Goal: the pressure that brings the band gap of BaTiO3 (cubic perovskite) to 1.833 eV, within 0.005 eV. Each run is a calculation with LDA in Quantum ESPRESSO. The calculations can be set up at 0, 4, 8, 12 and 16 GPa, and at no other settings.

Starting at 0 GPa, the calculation gives 1.794 eV. The starting point was the extreme setting, and the value it produced was too low. Because no setting lies further out, the remaining candidates are all on one side. Running 4 GPa gives 1.831 eV. That is close enough to the target of 1.833 eV, and the search stops after two runs.